### Finding the biaxial strain in the (100) plane at which K2Hg3Ge2S8 (C2) reaches the wanted in-plane stress

This report tracks a search for the biaxial strain in the (100) plane that brings the in-plane stress of K2Hg3Ge2S8 (C2) to -0.151 GPa within 0.030 GPa, using r2SCAN in GPAW 26.7.0. Only the settings -1, -0.5, +0.5 and +1 % are available for runs.

The first result, at +0.5 %, is 0.155 GPa. It is known that more stretching needs more tensile stress. With the value too high, the next setting is -0.5 %, and it gives -0.170 GPa. This is within tolerance of the target, so the search ends. Between the runs, linear interpolation places exactly -0.151 GPa at about -0.442 %.